Among 12 crystals of space group R-3m, we looked for one with a mean nearest-neighbour distance of 2.69 Å, within 0.03 Å. The mean nearest-neighbour distance was calculated with PET-OMat-S in UPET, candidate by candidate. For each candidate, the mean atomic mass was known in advance. The table gives it.

```
candidate   mean atomic mass (u)
Ga2FePt4Re                   145
Li4MnCo3O8                    24
GaAgTe2                      108
In2Co3S2                      67
SrHfSb2                      127
Ni2Cu3                        62
Zr5Si2C3                      55
CoNi6Pd                       65
Fe6GeAs                       60
Mn2Ni3O5                      37
FeW3                         152
Ce2Zn17                       73
```

Among crystals of space group R-3m, a higher mean atomic mass had mostly gone with a larger mean nearest-neighbour distance in earlier results. We used this to choose. A first calculation on Zr5Si2C3 gave a mean nearest-neighbour distance of 2.41 Å. Below the target. A crystal with a higher mean atomic mass was needed. We took GaAgTe2 (108 u), which gave 2.92 Å. Fitting a straight line to the last two results gave a mean atomic mass of about 84 u. The next run was on Ce2Zn17, with 73 u. The value was 2.66 Å. This was the crystal we were looking for. The search stopped.